The task is to find, among 12 crystals of space group P-6m2, one whose density is 6.030 g/cm³ to within 0.500 g/cm³. Each candidate is calculated in turn with r2SCAN in VASP.

For every candidate we already know the mean atomic mass, as the following table shows.

| candidate | mean atomic mass (u) |
|---|---|
| La2HfSe2N2 | 91.8 |
| Ca2SeS | 47.8 |
| Cu2AgSn | 88.4 |
| NbMoN2 | 54.2 |
| IrRu3 | 123.9 |
| SiGe | 50.4 |
| Cu2AuSn | 110.7 |
| Li5Hg | 39.2 |
| Mg6AuPt | 67.2 |
| Ta2WCN2 | 97.6 |
| Ag4BC3 | 59.8 |
| TiCo6Si3Ge3 | 54.1 |

The search is guided by a trend seen in earlier results for crystals of space group P-6m2, where a higher mean atomic mass mostly goes with a higher density.

1. We start with Cu2AuSn. Its density is 10.440 g/cm³.
2. That is too high, so we turn to a crystal with a lower mean atomic mass: Cu2AgSn, with 88.4 u. It gives 8.260 g/cm³.
3. The linear estimate gives a mean atomic mass of about 65.6 u. The nearest candidate left is Mg6AuPt, whose mean atomic mass is 67.2 u, and its result is 6.138 g/cm³.

This crystal meets the target of 6.030 g/cm³ within the tolerance, so it is the one we were looking for. The search took three runs.